In this section, 13 crystals that contain mercury were searched for one with a density of 8.433 g/cm³ to within 0.200 g/cm³. The runs were made one after another with PBEsol in GPAW 26.7.0.

Before the search, the mean atomic mass of every candidate was available. These values are listed in the table that follows.

| candidate | structure | mean atomic mass (u) |
|---|---|---|
| CdHg2Se3 | Cm | 125.08 |
| HgS | rock salt | 116.33 |
| CdHgS2 | P6_3mc | 94.28 |
| Cs2HgGeBr6 | P4/mmm | 101.85 |
| Ag2HgGe | F-43m | 122.24 |
| La2HgGeO6 | P4/mmm | 64.70 |
| Hg4Se3S | Pm-3m | 133.92 |
| Ga2Hg3Pt3 | Pmm2 | 165.81 |
| HgSO4 | Pmn2_1 | 49.44 |
| MgHgS2 | P4/mmm | 72.25 |
| HgPtS2 | P3m1 | 114.95 |
| Cd2HgTeS2 | P3m1 | 102.86 |
| Zn2HgSe3 | Imm2 | 94.71 |

The selection was guided by earlier results for crystals that contain mercury, in which the density was mostly higher where the mean atomic mass was higher. A first calculation, for La2HgGeO6, gave a density of 7.905 g/cm³. The value lay below the target. The next candidate therefore had a higher mean atomic mass: MgHgS2, with 72.25 u, which gave 6.235 g/cm³. With MgHgS2, the search moved away from the target, contrary to the rule of thumb. The mean atomic mass clearly did not account for everything, and the search continued. Since the result was too low, the search moved to Zn2HgSe3, a crystal with a higher mean atomic mass of 94.71 u. Its value was 6.472 g/cm³. This was too low, so a crystal with a higher mean atomic mass was taken next: HgS, whose mean atomic mass was 116.33 u. It gave 9.460 g/cm³. A straight line through the two most recent results met the target at a mean atomic mass of about 108.90 u. Since Cd2HgTeS2 came nearest with 102.86 u, it was taken next and gave 6.157 g/cm³. A straight line through the last two results put the target at a mean atomic mass of about 112.14 u. Of the candidates left, HgPtS2 came nearest, at 114.95 u, and it gave 8.521 g/cm³. It was thus the crystal that had been looked for, with a result matching the target of 8.433 g/cm³.